The question addressed is which of 12 crystals of three elements has a bulk modulus of 57.64 GPa, within 8.00 GPa. The bulk modulus is calculated one candidate at a time with MACE-MPA-0 in MACE 0.3.16.

Earlier calculations provide the volume per atom of every candidate, as shown below.

```
candidate  structure  volume per atom (Å³)
Y2InN3          Pmmm                  14.3
CoCu2Mo         P4mm                  12.7
Ge2SeS          R-3m                  21.4
HfCu2Se3        C2/m                  21.6
CoPt2Rh         C2/m                  14.4
Y2ZrO5          Cmcm                  16.1
NiAuBi2        P-3m1                  23.1
Fe2NiPd       P4/mmm                  12.7
AlIn2N3        P-3m1                  11.5
HfTi5N6        P-31m                  10.3
Be4TeS7        F-43m                  20.2
ZnCoTe2       P4/mmm                  21.1
```

For crystals of three elements, it is known from earlier results that a larger volume per atom mostly goes with a lower bulk modulus. Candidates are chosen with this in mind. A first calculation was made for Y2ZrO5, giving 138.04 GPa. The last result lies above the target, which points to a crystal with a larger volume per atom. ZnCoTe2, at 21.1 Å³, produces 59.90 GPa. The search was completed after two runs: ZnCoTe2 gives 59.90 GPa, within the tolerance.